One of 10 crystals of space group Pm that contain sulfur is wanted with a band gap of 2.52 eV, within 0.10 eV. Candidates are calculated one at a time with LDA, using Quantum ESPRESSO 7.5. Before these calculations, the crystal structures had been relaxed with a different method, PBEsol.

What is known beforehand is the mean atomic mass of each crystal, listed in the table below.

| candidate | mean atomic mass (u) |
|---|---|
| Zn4Se3S | 66.3 |
| Rb2Se2SN2O3 | 43.7 |
| Sn2Pb2TeSeS2 | 115.3 |
| Pb2SeSO6 | 62.1 |
| Sn4TeSeS2 | 93.2 |
| Cd4Se3S | 89.8 |
| Rb2S3N2O3 | 34.3 |
| Mg4Se3S | 45.8 |
| Hg4Se3S | 133.9 |
| Cd4SeS3 | 78.1 |

Earlier results for crystals of space group Pm that contain sulfur offer a useful guide: among them, a higher mean atomic mass mostly goes with a smaller band gap. That pattern shapes the choice of which candidate to try.

1. For Hg4Se3S, the first crystal tried, the result is 0.00 eV.
2. The value lies below the target. A lower mean atomic mass is needed, and Mg4Se3S, with 45.8 u, gives 2.54 eV.

This is within the tolerance of the target value, so this crystal is the answer.